To find a band gap of 0.4 eV within 0.1 eV among 13 crystals that contain sulfur, candidates are calculated one at a time with mBJ in VASP 6.6.1. The structures had been relaxed with PBE before these calculations. The table gives the known mean atomic mass of each candidate.

| candidate | structure | mean atomic mass (u) |
|---|---|---|
| MgZn2Cd2S5 | R3m | 54.02 |
| KHf2AlS5O | Amm2 | 59.94 |
| Sn2Se3S | R-3m | 84.40 |
| In2TeS | Ima2 | 97.32 |
| SiGeS4 | I-4 | 38.16 |
| Ga2S3 | R-3c | 47.13 |
| Mg2SeS | R3m | 39.91 |
| Mg2Hg3SeS4 | R3m | 85.76 |
| Mg2SO | P4/mmm | 24.17 |
| B2TeS2 | I4_1md | 42.67 |
| Cd4TeS3 | Amm2 | 84.18 |
| SiSnS4 | Fmm2 | 45.84 |
| Zn2TeS | P-4m2 | 72.60 |

Previous results for crystals that contain sulfur link a higher mean atomic mass mostly to a smaller band gap, and the choice is based on this.

Cd4TeS3 comes first and gives 1.5 eV. The value exceeds the target, so In2TeS, with a higher mean atomic mass of 97.32 u, comes next and gives 0.4 eV. The search therefore ends here, with this crystal as the one sought.